The aim is to find which of 11 crystals that contain zinc has a minimum direct gap of 2.47 eV to within 0.09 eV. Candidates are taken one at a time and calculated with PBE in VASP. Structural relaxation was done beforehand with r2SCAN.

Below are the candidates together with their known mean atomic mass.

| candidate | mean atomic mass (u) |
|---|---|
| MgZn2O3 (I4/mmm) | 33.8 |
| Zn4SiGeO8 (I-4) | 35.0 |
| ZnIn2Se4 (I-4) | 87.3 |
| ZnIn2Se4 (spinel) | 87.3 |
| TiZnCu2Se4 (I-42m) | 69.5 |
| Zn2Pb3Te4Se (C2/m) | 134.2 |
| MgZn8CdSe10 (P3m1) | 72.5 |
| HfZnCu2Se4 (I-42m) | 85.9 |
| Mg6ZnO7 (R-3m) | 23.1 |
| Zn6TeSe3S2 (P2) | 68.4 |
| ZrZnCu2Se4 (I-42m) | 74.9 |

In crystals that contain zinc, as earlier results show, the minimum direct gap mostly decreases as the mean atomic mass becomes higher. This served as our guide in the search.

The first candidate is ZnIn2Se4 (I-4), and its minimum direct gap comes out as 1.06 eV.

To bring the value up, we take Zn4SiGeO8, which has a lower mean atomic mass (35.0 u). This gives 2.50 eV.

This crystal therefore meets the requirement, which completes the search after two runs.